The question here is at which biaxial strain in the (001) plane the volume per atom of WSnS4 (Imma) reaches 21.568 Å³, within 0.050 Å³. Calculations with MACE-MPA-0 in MACE are used to answer it. Only the settings -3, -2, -1 and 0 % can be used for the calculations.

The first run, at 0 %, gives 22.194 Å³. With the result too high, the choice of the next setting follows from the fact that stretching a crystal usually gives it more volume. Running -1 % gives 21.873 Å³.

From the last two runs, a linear estimate places the target near -2.0 %. The run at -2 %, the nearest available setting, gives 21.565 Å³. This is within the tolerance, so the search ends here after three runs.